We have been working through 13 crystals that contain zirconium to find one with a maximum zone-centre phonon frequency without LO shift of 469.4 cm⁻¹, within 7.0 cm⁻¹, by calculating the maximum zone-centre phonon frequency without LO shift of each candidate in turn with rVV10 in the unnamed code. Earlier calculations have already given the bulk modulus for every candidate, and these values are collected in the following table.

```
candidate	bulk modulus (GPa)
Zr4Te3Se3S2 (P3m1)	35
ZrN (rock salt)	242
ZrSn3S8 (P-3m1)	37
ZrCu2Cl6 (R-3)	21
ZrTiSe2S2 (P3m1)	37
ZrWTe2S2 (P-6m2)	43
Zr2TiTe6 (C2/m)	31
Zr3Te5Se (R3)	29
ZrNb3S8 (P-3m1)	46
ZrTiP2Cl2 (Pm)	33
Zr2Te3Se (P3m1)	33
ZrTe2 (CdI2 type)	30
ZrHf2Se4S2 (Cm)	36
```

Among crystals that contain zirconium, a higher bulk modulus has generally gone together with a higher maximum zone-centre phonon frequency without LO shift in earlier results, so the search was steered accordingly. Our starting point was ZrCu2Cl6, for which the calculation gave 307.5 cm⁻¹. As that fell short of the target, ZrNb3S8 followed, a crystal with a higher bulk modulus (46 GPa), and it gave 362.4 cm⁻¹. That was lower than wanted, so the search continued with ZrN, which has a higher bulk modulus at 242 GPa. Its result was 465.5 cm⁻¹. That matches the target of 469.4 cm⁻¹, and the search was complete.